This search looks for the biaxial strain in the (001) plane that gives VRuO4 (Cmmm) a mean nearest-neighbour distance of 1.9315 Å, with a tolerance of 0.0010 Å. All runs use PBE in Quantum ESPRESSO. The available settings are limited to -1, 0, +1 and +2 %.

The search starts at 0 %, which gives 1.9217 Å.

It is known that stretching a crystal usually moves its atoms apart. The value so far being too low, +1 % was chosen next and gave 1.9310 Å.

This meets the target of 1.9315 Å within the tolerance, and the search stops after two runs.